The task is to find, among 12 crystals of space group Pmm2, one with a bulk modulus of 32 GPa ± 6 GPa. Candidates are calculated one after another with PBE in CP2K.

Before the search starts, the volume per atom of the candidates is already available from earlier calculations. The values are collected here.

| candidate | volume per atom (Å³) |
|---|---|
| TiAl3 | 16.246 |
| AlInSbN | 21.408 |
| SrHf7 | 24.213 |
| BaSrTiSnO6 | 13.864 |
| SnPbSeS | 28.584 |
| CdHgTeS | 31.467 |
| AlInSbAs | 29.863 |
| Ta2SiGe | 16.545 |
| PdIrSi2 | 14.095 |
| TaNbP2 | 15.984 |
| AlInSbP | 28.115 |
| GeSn2Pb5 | 38.827 |

In earlier results for crystals of space group Pmm2, those with a larger volume per atom mostly had a lower bulk modulus. This trend is used to decide which candidate to try next.

Candidate 1 is AlInSbAs, giving 49 GPa. Because the last result exceeds the target, CdHgTeS is taken next for its larger volume per atom of 31.467 Å³. Its result is 43 GPa. The value is too high. We move to a larger volume per atom and take GeSn2Pb5 (38.827 Å³), which gives 29 GPa. That is within the tolerance, so this is the crystal the search was meant to find.